## Picking a crystal by its ionisation energy among films with (100) faces that contain selenium

We search 12 films with (100) faces that contain selenium for an ionisation energy of 5.22 eV, within 0.06 eV, calculating one candidate after another with PBE in GPAW 26.7.0.

For each candidate, the mean nearest-neighbour distance is already known from earlier calculations, as listed here.

| candidate | crystal structure | film | mean nearest-neighbour distance (Å) |
|---|---|---|---|
| Li3PSe4(100) | I-42m | 6.0 Å | 2.32 |
| Zr2Ti2SeO7(100) | – | 8 Å, Se at the surface | 1.97 |
| Cs2Se3(100) | Cmc2_1 | 4.1 Å | 2.81 |
| In2SeS2(100) | C2 | 19.8 Å | 2.58 |
| Sn3TeSe2(100) | Immm | 8.7 Å | 2.84 |
| Pb3TeSe2(100) | Immm | 12.8 Å | 2.95 |
| TeSe(100) | C2 | 11.0 Å | 2.52 |
| Na3AsSe4(100) | P-42_1c | 18.6 Å | 2.60 |
| MgHg2Te2Se(100) | I-4m2 | 6.9 Å | 2.74 |
| PdSeS(100) | Pca2_1 | 5.8 Å | 2.28 |
| Sn2SeS(100) | Pmn2_1 | 6.2 Å | 2.57 |
| In2SeS(100) | Pmn2_1 | 6.1 Å | 2.50 |

We can use what is known for films with (100) faces that contain selenium. In earlier results, those with a larger mean nearest-neighbour distance mostly had a lower ionisation energy, so that is how we pick. We start with In2SeS(100): 5.31 eV. That is too high, so the next pick has a larger mean nearest-neighbour distance: TeSe(100), at 2.52 Å. It gives 5.40 eV. That run for TeSe(100) moved away from the target. Mean nearest-neighbour distance does not settle it by itself, and we carry on. Since that is too high, we choose In2SeS2(100), with a larger mean nearest-neighbour distance of 2.58 Å, and obtain 5.93 eV. Against the rule of thumb, In2SeS2(100) landed further from the target. The mean nearest-neighbour distance clearly is not the whole story, so we keep going. Since that is too high, we choose Sn3TeSe2(100), with a larger mean nearest-neighbour distance of 2.84 Å, and obtain 4.35 eV. A straight line through the last two results puts the target at a mean nearest-neighbour distance of about 2.70 Å. The nearest remaining candidate is MgHg2Te2Se(100), at 2.74 Å, and it gives 5.21 eV. The search stops with this crystal, since it is the one we were looking for.